## Share of Cu replaced by Ag required for a target formation energy in Co3Cu3Sn2 (Pmm2)

This memo describes a search for the share of Cu replaced by Ag at which Co3Cu3Sn2 (Pmm2) has a formation energy of 0.061 eV/atom, within 0.010 eV/atom. Each run is a calculation with PBEsol in VASP 6.6.1. Runs are possible at 0, 33.3, 66.7 and 100 % and at no other setting.

At 33.3 %, the first calculation gives 0.101 eV/atom. Since the result is too high and the direction is not known from a single run, we try 66.7 %. This gives 0.182 eV/atom. The value moved away from the target, so the search continues on the other side, at 0 %. It gives 0.040 eV/atom. No available setting meets the tolerance. The target of 0.061 eV/atom lies between the results for the neighbouring settings 0 % and 33.3 %, but neither result is close enough. The nearer one is 0 %, at 0.040 eV/atom. A straight line between the two results reaches 0.061 eV/atom at about 11 %.